Calculations with GLLB-SC in GPAW 26.7.0 were used to find the shear strain between [100] and [010] at which the minimum direct gap of HfTiSn2S8 (C2/m) is 0.917 eV, within 0.004 eV. All calculations use structures relaxed previously with r2SCAN. Only 0, +1.5, +3 and +4.5 % can be run, and nothing in between.

The initial calculation at 0 % gives 0.924 eV.
Result of the first run is too high, and it was taken at the outermost setting. The search therefore continues on the only side left, with +1.5 %, giving 0.915 eV.
This meets the target within the tolerance. Total: two runs.
If exactly 0.917 eV is wanted, interpolating the runs gives roughly +1.17 %.